## Matching a wanted density of states near the Fermi level across crystals of space group P2/m

The task is to find, among 9 crystals of space group P2/m, a crystal whose density of states near the Fermi level is 1.345 states/eV per atom within 0.030 states/eV per atom. Each candidate is calculated in turn with optB88-vdW, using VASP 6.6.1. The structures used here come from an earlier relaxation with PBEsol. The table below lists the mean atomic mass of every candidate, known beforehand.

```
candidate  mean atomic mass (u)
CoNi2Pd                    70.7
CoNi2Cu                    60.0
CoNi2Pt                    92.8
ZrNb7                      92.7
Ti4Si3Ge                   43.5
MnCoNi2                    57.8
NiCuSe2S2                  57.4
CoCuAg2                    84.6
ScVMo2                     71.9
```

Earlier results hold a useful trend for crystals of space group P2/m. Their densities of states near the Fermi level mostly rise with their mean atomic masses, so a higher mean atomic mass points to a higher density of states near the Fermi level, and this guides the choice. First comes CoCuAg2, whose density of states near the Fermi level is 0.900 states/eV per atom. Below the target: the next choice is CoNi2Pt, with a higher mean atomic mass of 92.8 u, giving 1.339 states/eV per atom. This crystal is the one sought, and the search ends.